For Al3Ga2As5 (I-4m2), the volume per atom should reach 22.724 Å³, within 0.040 Å³. The biaxial strain in the (001) plane needed is found with revPBE+D3(BJ) in CP2K 2026.2. Calculations are available only at -1.6, -0.8, 0, +0.8 and +1.6 %.

The first result, at 0 %, is 22.368 Å³.

So far the result is too low, and stretching a crystal usually gives it more volume. The search therefore continues with +1.6 %, giving 22.718 Å³.

The search therefore ends, since the result is within the tolerance.